At which biaxial strain in the (110) plane does the minimum optical phonon frequency of GaP (zinc blende) reach 328.46 cm⁻¹, within 1.00 cm⁻¹? PET-OMAD-S calculations in UPET answer this. Calculations are available only at the following settings: -2, -1, +1 and +2 %.

At -2 %, the first run yields 356.02 cm⁻¹. A value that is too high at an extreme setting leaves one direction open. The search moves to +1 %, which gives 338.22 cm⁻¹. The last two runs, joined by a straight line, meet the target at about +2.6 %. The run at +2 %, the nearest available, gives 329.08 cm⁻¹. With this value inside the tolerance, the search is complete after three runs.